Goal: find the share of Ni replaced by Co at which the lattice parameter b of Ni3PtGe4 (Pm) reaches 3.5151 Å, within 0.0070 Å. Calculations with PBEsol in CP2K 2026.2 answer this. Runs are possible only at 0, 33.3, 66.7 and 100 %.

At 100 % the result is 3.4128 Å.

The first run used an extreme setting and gave a value that is too low, so only settings on one side remain. Next is 66.7 %, which gives 3.5113 Å. Target reached within the tolerance after two runs, so no further runs are needed.